# Shear strain between [100] and [001] and the band gap of Al2GaInN4 (I-42m): locating a target value

The task is to find the shear strain between [100] and [001] at which Al2GaInN4 (I-42m) has a band gap of 2.722 eV. A deviation of 0.007 eV is allowed. Each run is a calculation with mBJ, done in VASP 6.6.1. The atomic positions and cells had already been relaxed with PBE. The allowed settings are 0, +2.25, +4.5 and +6.75 %. We cannot run a calculation at any other setting.

At 0 %, the first calculation gives 2.779 eV. Step 2. The value from the first run is too high. That run used an end setting, so all remaining settings lie on one side of it. We take +2.25 % next. The result is 2.763 eV. Draw a straight line through the last two results. It meets the target near +8.0 %. We run at +6.75 %, the closest setting. The result is 2.645 eV. A linear estimate from the last two runs gives about +3.8 %. The nearest available setting is +4.5 %. There we get 2.718 eV. The target of 2.722 eV is reached within the tolerance. The search ends after four runs.